Question: which of 14 crystals of four elements has a mean nearest-neighbour distance of 2.30 Å, within 0.04 Å? The mean nearest-neighbour distance is calculated for one candidate at a time, with r2SCAN in VASP 6.6.1.

The mean atomic mass, already known, is listed for each candidate:

| candidate | structure | mean atomic mass (u) |
|---|---|---|
| KNaNb2O6 | R3 | 34.4 |
| NiPd3Ir2Si3 | Pm | 94.1 |
| AgHgSI | Pmma | 116.9 |
| Mg3ZnSi2O8 | R-3m | 23.0 |
| RbCa2AsSe | I-4m2 | 63.9 |
| Ba2SrTeO6 | R-3 | 58.6 |
| ZrSi3Ge3C | P3m1 | 50.7 |
| Si4Ge4PbC | Imm2 | 62.2 |
| TiNbCN | P4/mmm | 41.7 |
| ZrTi2GeO8 | Cm | 32.3 |
| GaIn2SbP2 | P3m1 | 80.5 |
| TaAlCuPt | F-43m | 116.6 |
| Sn3PbSeS3 | Pm-3m | 92.3 |
| Al2Ga5Bi3As4 | R3m | 94.9 |

For crystals of four elements, earlier results link a higher mean atomic mass with a larger mean nearest-neighbour distance in most cases. Candidates are picked with this in mind. The first calculation, for RbCa2AsSe, gives 2.92 Å. Since the value is too high, a crystal with a lower mean atomic mass is chosen next. This is ZrTi2GeO8, with 32.3 u, and it gives 1.92 Å. A straight line through the last two results puts the target at a mean atomic mass of about 44.3 u. Nearest among those left is TiNbCN (41.7 u), which gives 2.18 Å. The last two results, joined by a straight line, point to a mean atomic mass of about 46.0 u. Taking ZrSi3Ge3C, at 50.7 u, gives 2.23 Å. By a straight-line estimate the target lies at a mean atomic mass of about 63.3 u. Next is Si4Ge4PbC (62.2 u), the closest left: 2.31 Å. This is the crystal that was looked for, so the search stops here.